### A target band gap among crystals of three elements

One of 8 crystals of three elements is to be found whose band gap is 1.71 eV, to within 0.20 eV. M08-SO calculations in VASP treat one candidate at a time. The geometries come from a prior relaxation with r2SCAN. Known beforehand is the mean atomic mass of every candidate:

| candidate | structure | mean atomic mass (u) |
|---|---|---|
| YAgO2 | P6_3/mmc | 57 |
| YCuO2 | P6_3/mmc | 46 |
| Pb3Te2Se | P-3m1 | 159 |
| YAuO2 | P6_3/mmc | 79 |
| ZnHgSe2 | Cm | 106 |
| CsYO2 | P6_3/mmc | 63 |
| Sn3Te2Se | P-3m1 | 115 |
| LiYO2 | P6_3/mmc | 32 |

Guide: among crystals of three elements, earlier results link a higher mean atomic mass with a smaller band gap in most cases.

CsYO2 is calculated first and gives 4.90 eV. Since the value is too high, the next candidate has a higher mean atomic mass: Sn3Te2Se, with 115 u. Result: 1.83 eV. This is the crystal sought, and the search stops here after two runs.